**Minimum direct gap screening across crystals that contain magnesium**

Question: which of 13 crystals that contain magnesium has a minimum direct gap of 2.6 eV, within 0.4 eV? The minimum direct gap is calculated with G0W0@LDA in ABINIT, one candidate at a time. All structures had been relaxed with PBEsol before these calculations.

Known mean atomic mass of the candidates:

```
candidate	structure	mean atomic mass (u)
MgF2	rutile	20.77
MgCd2Te2Se	P3m1	97.22
MgH2	Imma	8.77
CaMg2As2	P-3m1	47.71
NaMgAs	P4/nmm	40.74
KNaMg2As2	P4mm	43.42
MgF2	fluorite	20.77
Mg3P2	P-3m1	26.97
MgTe	rock salt	75.95
CaMg2Sb2	P-3m1	66.44
Na2Mg2CS	P4mm	23.11
MgAl2C2	P-3m1	20.46
CaMg2Bi2	P-3m1	101.33
```

For crystals that contain magnesium, earlier results indicate that the minimum direct gap is mostly smaller when the mean atomic mass is higher. This is used to select candidates.

Run 1: NaMgAs, minimum direct gap 1.6 eV.

Since the result falls short of the target, the search turns to Mg3P2, whose mean atomic mass is lower, at 26.97 u. Its result is 2.5 eV.

This meets the target within the tolerance, and the search among the crystals ends here.